### A screen of crystals of three elements for a chosen effective electron mass

We search 13 crystals of three elements for one with an effective electron mass of 0.98 mₑ to within 0.05 mₑ, running PBE calculations in CP2K one candidate at a time. All calculations start from structures relaxed earlier with r2SCAN. The table below lists the minimum direct gap for every candidate, taken from earlier calculations.

| candidate | minimum direct gap (eV) |
|---|---|
| TaNbS5 (P1) | 0.525 |
| Sc3InN4 (Pmm2) | 1.499 |
| Mg3Zn5Te8 (Pm) | 1.475 |
| ZrTi3O8 (Immm) | 2.051 |
| Hf3SnO8 (Pm-3m) | 0.549 |
| ZrSi3O8 (Fmm2) | 5.058 |
| La3LuO6 (Cm) | 3.946 |
| CaCO3 (R-3c) | 5.188 |
| BaSiF6 (P2/m) | 2.050 |
| ZrSiC2 (P6_3mc) | 0.735 |
| Mg3Zn5Se8 (Pm) | 1.693 |
| ZrGeO4 (Pmmn) | 1.124 |
| MoTeO6 (P4/mbm) | 0.411 |

In earlier results for crystals of three elements, minimum direct gap and effective electron mass mostly rise together: a larger minimum direct gap tends to mean a larger effective electron mass.

1. First up is ZrGeO4. Its effective electron mass is 0.28 mₑ.
2. That is too low, so the next candidate should have a larger minimum direct gap: ZrTi3O8, with 2.051 eV. It gives 0.98 mₑ.

That matches the target of 0.98 mₑ, so this is the crystal we were looking for, found after two runs.